## Thickness of a film with (001) faces as a means to set the net spin moment per atom of Fe2Si (I4/mmm)

The aim here is to find the thickness of a film with (001) faces that gives Fe2Si (I4/mmm) a net spin moment per atom of 1.007 μB, within 0.020 μB. All runs use LDA, in SIESTA 5.4.2. The geometry of each crystal was relaxed beforehand, using PBEsol. Values can be obtained at 4.4, 8.8, 13.2 and 17.6 Å, but not in between.

A first run is made at 13.2 Å. The result is 0.941 μB. The value is too low. The direction is not yet known. A second run at 8.8 Å gives 1.013 μB. The result is close enough to the target. The search took two runs.